### Screening crystals that contain lead by effective electron mass

The aim is to find, among 9 crystals that contain lead, one whose effective electron mass is 0.43 mₑ within 0.02 mₑ. Candidates are done one at a time, with PBEsol in FLEUR MaX-R8.1. The structures were not relaxed with the method used here. They were relaxed with PBE first.

The table below gives the minimum direct gap of each candidate, taken from earlier calculations.

| candidate | structure | minimum direct gap (eV) |
|---|---|---|
| BaPbF4 | R-3m | 4.84 |
| Ba2ZrPbO6 | Fm-3m | 1.95 |
| GePbI4 | C2/m | 1.37 |
| MgPb2Br6 | P-3m1 | 2.79 |
| PbZrO3 | cubic perovskite | 2.34 |
| Zn4PbS5 | I-4m2 | 1.64 |
| Ca2PbCl6 | P-3m1 | 4.05 |
| HfPbO3 | cubic perovskite | 2.36 |
| Tl2SnPbI6 | P4/m | 1.03 |

Earlier results on crystals that contain lead give a trend. Where the minimum direct gap is larger, the effective electron mass is mostly larger. The choice of candidate follows it.

The first candidate is Zn4PbS5. Its effective electron mass comes out at 0.68 mₑ. This is above the target. A candidate with a smaller minimum direct gap is needed, and Tl2SnPbI6 (1.03 eV) is chosen. It gives 0.16 mₑ. By a straight line through the last two results, the target lies near a minimum direct gap of 1.35 eV. GePbI4 comes closest among the rest (1.37 eV) and gives 0.44 mₑ. This crystal matches the target. The search ends after three runs.